At what strain along [001] under uniaxial stress does the mean nearest-neighbour distance of AlIn3Cu4O8 (P2/m) come to 1.9061 Å, within 0.0007 Å? This is settled by calculations with PBEsol in VASP. Runs could be performed at -1, -0.5, 0, +0.5 and +1 % and at no other settings.

At 0 %, the first run yields 1.8989 Å.

The value so far is too low. Since stretching a crystal usually moves its atoms apart, the next setting is +1 %, which gives 1.9063 Å.

This falls within the tolerance, which concludes the search.